This exercise finds the biaxial strain in the (100) plane giving Ba2ZrSnO6 (P4/mmm) a band gap of 2.28 eV, within 0.04 eV. All runs are WC calculations in SIESTA. The calculations can be set up for the following settings and no others: -1.5, 0, +1.5 and +3 %.

The search begins at 0 %, with a result of 1.96 eV. This is too low, and one run does not show which way to go. A second run at -1.5 % gives 2.27 eV. This meets the target of 2.28 eV within the tolerance, and the search stops.